**Setting the band gap of SiC (zinc blende) by varying the biaxial strain in the (111) plane**

The aim is the biaxial strain in the (111) plane at which SiC (zinc blende) has a band gap of 2.27 eV, to within 0.01 eV. Calculations use HSE06 in VASP. The calculations start from structures already relaxed with PBEsol. The choice is limited to 0, +1, +2 and +3 %, since calculations are possible at these settings and at no others.

Starting at +1 %, the result is 2.20 eV. Too low, but the direction is not yet clear from a single run. A second run at +3 % gives 2.07 eV. The last two runs, joined by a straight line, point to about −0.1 %. At 0 %, the nearest available setting, the result is 2.27 eV. This is within the tolerance. The search is complete after three runs.